Here is the question. At which pressure does the minimum direct gap of MgGeO3 (P4mm) reach 4.90 eV, within 0.01 eV? We answer it with PBE0@PBE calculations in GPAW. The structures were relaxed beforehand. That was done with PBE+D3(BJ). Nothing between the listed points is computed. The available settings are 0, 0.5, 1 and 1.5 GPa.

The first run is at 0 GPa. It gives 4.78 eV. At the extreme setting used first, the computed value is too low. The remaining settings lie on a single side, and 0.5 GPa is taken next. It gives 4.82 eV. From a straight line through the last two runs, the target sits at roughly 1.50 GPa. Running at 1.5 GPa, the closest option, gives 4.90 eV. That is close enough to the target. The search took three runs.